The aim is to find the pressure at which the volume per atom of Mn5Ge3 (P6_3/mcm) reaches 12.72 Å³, within 0.02 Å³. Calculations with PBEsol in the unnamed code answer this. Only the settings 0, 0.3, 0.7, 1.5, 3 and 5 GPa are accessible in the calculations.

A first calculation is made at 0 GPa. It yields 12.97 Å³. The value obtained so far was too high. It is known that pressure lowers the volume per atom. The next run therefore used 0.3 GPa, on the side this points to. It gave 12.95 Å³. Following a straight line through the two latest results, the target should lie near 3.75 GPa. The run is made at 3 GPa and yields 12.72 Å³. This result lies within the tolerance, so the search ends here.